At which strain along [110] under uniaxial stress does the uniaxial stress of HfTiN2 (P4/mmm) reach -4.12 GPa, within 0.90 GPa? This was determined with PBE calculations in CP2K. At -1.6, -0.8, +0.8 and +1.6 %, and at no other setting, runs could be performed.

A value of 8.06 GPa is obtained in the first run, at +1.6 %. So far the result is too high, and more stretching needs more tensile stress. The search therefore moves to +0.8 %, where the value is 4.22 GPa. A linear estimate from the last two points puts the target near -0.94 %, so the next run is at -0.8 %, the closest available setting. It yields -4.60 GPa. This lies within the tolerance, so the search ends here.